To find which of 11 films that contain indium reaches a surface energy of 0.670 J/m² within 0.060 J/m², the candidates are calculated in turn with r2SCAN in the unnamed code. The table below lists the mean nearest-neighbour distance of each candidate, taken from earlier calculations.

| candidate | crystal structure | film | mean nearest-neighbour distance (Å) |
|---|---|---|---|
| MgIn3(100) | I4/mmm | 4.6 Å | 3.1486 |
| Al2GaIn2P5(11-20) | R3m | 6.0 Å | 2.3748 |
| ScInCu(11-20) | P6_3/mmc | 6.7 Å | 2.7105 |
| GaInSb2(100) | Pmn2_1 | 6.7 Å | 2.6960 |
| GaInN2(010) | R-3m | 4.8 Å | 2.1327 |
| In2Ge2O7(110) | C2/m | 10.5 Å | 1.8204 |
| InP(11-20) | wurtzite | 8.4 Å | 2.5181 |
| Sc4AlInN6(010) | C2/m | 14.0 Å | 2.1136 |
| AlInSbAs(11-20) | P3m1 | 13.0 Å | 2.5437 |
| GaIn(110) | CsCl type | 10.0 Å | 3.0075 |
| InCdSbS(11-20) | R3m | 11.0 Å | 2.5941 |

In earlier results for films that contain indium, the surface energy mostly falls as the mean nearest-neighbour distance rises, so that a larger mean nearest-neighbour distance goes with a lower surface energy. The candidates are chosen accordingly.

The search begins with Al2GaIn2P5(11-20), which gives 0.880 J/m².

Since the value is too high, a candidate with a larger mean nearest-neighbour distance is chosen next. This is InP(11-20), whose mean nearest-neighbour distance is 2.5181 Å, and its result is 0.638 J/m².

That meets the target of 0.670 J/m² within the tolerance, and the search stops after two runs.